Search across 15 crystals that contain boron. Target band gap: 2.85 eV ± 0.20 eV. Each candidate is run with PBE in VASP.

Mean nearest-neighbour distance of the candidates, from earlier calculations:

| candidate | structure | mean nearest-neighbour distance (Å) |
|---|---|---|
| B4Sb3P | Amm2 | 2.13 |
| B4Sb3P | P-43m | 2.12 |
| Al2GaBSb4 | Pm | 2.50 |
| AlB3N4 | R3m | 1.58 |
| AgB3P3 | Pm | 1.85 |
| AlInBAs3 | P3m1 | 2.33 |
| NaLiB2O4 | I-4 | 1.66 |
| InBP2 | P-4m2 | 2.19 |
| Al3In2B3N8 | Pm | 1.71 |
| Ga3B2Sb2P3 | R3m | 2.27 |
| GaB3P4 | P-43m | 2.06 |
| FeCoB2 | Pmc2_1 | 1.96 |
| Al2BN3 | Cmc2_1 | 1.70 |
| GaBPN | R3m | 1.78 |
| MnFeB | Fmmm | 2.14 |

Guide for the selection: in earlier results for crystals that contain boron, mean nearest-neighbour distances and band gaps mostly move in opposite directions.

First candidate: Al3In2B3N8. Band gap: 0.84 eV.

This lies below the target. A crystal with a smaller mean nearest-neighbour distance is tried next: AlB3N4, at 1.58 Å. The result is 2.92 eV.

Match found after two runs: this is the crystal that was sought.